Our aim is to find the share of Lu replaced by Ti at which LuN (rock salt) has a transverse speed of sound of 5.43 km/s, within 0.10 km/s. To this end we carry out a series of PET-OMAD-S calculations in UPET. The only settings at which we can run the calculation are 0, 25, 50, 75 and 100 %.

We begin at 50 %, where the calculation yields 4.32 km/s.

This is too low, and a single run does not tell us which way to move, so we make a second run at 25 %. It gives 3.86 km/s.

That step moved away from the target, so the next run is at 75 %, on the other side, and it yields 4.57 km/s.

The direction was right and the step too short, so we continue to 100 % and find 5.48 km/s.

This meets the target of 5.43 km/s within the tolerance, which brings the search to an end.

To reach exactly 5.43 km/s, interpolation between the runs indicates a setting of about 98.6 %.

The following table brings together the runs from the preceding discussion, arranged in the order in which they were done.

```
share replaced (%)  transverse speed of sound (km/s)
50                                              4.32
25                                              3.86
75                                              4.57
100                                             5.48
```